## Finding the thickness of a film with (100) faces at which BSbO4 (I-4) reaches a chosen mean nearest-neighbour distance

Our question concerns BSbO4 (I-4): for which thickness of a film with (100) faces is its mean nearest-neighbour distance equal to 1.5242 Å, within a tolerance of 0.0010 Å? We answer it by calculation, using CP2K 2026.2 with LDA. Only the settings 4.8, 7.2, 9.6 and 12 Å are available for the calculations.

At 4.8 Å, the calculated value is 1.4961 Å. With the first run at an end of the range and its result too low, the remaining candidates lie on one side. 7.2 Å is run next and gives 1.5189 Å.

Since the last step brought us closer without reaching the target, we continue in the same direction to 12 Å. The result is 1.5249 Å. This is within the tolerance of the target, so the search ends here after three runs.